Runs with PBE in VASP 6.6.1 are to find the biaxial strain in the (11-20) plane at which the band gap of Al3As2P (P3m1) is 1.34 eV, within 0.01 eV. Settings other than 0, +0.5, +1 and +1.5 % cannot be run.

First run at 0 %: 1.40 eV.
With the first run at an end of the range and its value too high, only one direction is left. Running +1 % gives 1.33 eV.
This meets the target: +1 %, with 1.33 eV, after two runs.
For exactly 1.34 eV, interpolation between runs gives about +0.857 %.